The target was a mean nearest-neighbour distance of 1.9243 Å for LiNbO3 (R-3c), within 0.0020 Å, reached by varying the biaxial strain in the (11-20) plane. The calculations used PET-OMAD-S in UPET. Runs were possible only at -3, -2, -1 and 0 %.

A first calculation at 0 % returned 1.9673 Å.

The last value came out too high. As stretching a crystal usually moves its atoms apart, the appropriate side was clear, and -1 % produced 1.9524 Å.

From a straight line through the last two points, the target lay at about -2.9 %. A run at the nearest available setting, -3 %, returned 1.9242 Å.

The result fell inside the tolerance, so no further runs were made. The search took three runs.